The aim here is to find the biaxial strain in the (100) plane for which Fe7Ni (Pmmm) has a net spin moment per atom of 2.12 μB, to within 0.01 μB. Calculations were carried out with GPAW at the PBEsol level. Runs are available at -2, -1, 0, +1 and +2 % and at no other settings.

We began at +2 %, which yields 2.16 μB.

Since the first run was made at an extreme setting and the value obtained was too high, the remaining settings all lie on one side. Of these, +1 % is the next, and it gives 2.14 μB.

A linear estimate based on the last two points places the target near 0.0 %. We therefore ran at 0 %, the closest setting available, and obtained 2.11 μB.

With the target of 2.12 μB now matched within the tolerance, the search ends after three runs.

All runs described above are summarised below, in the order in which they were performed.

```
strain (%)  net moment per atom (μB)
2                               2.16
1                               2.14
0                               2.11
```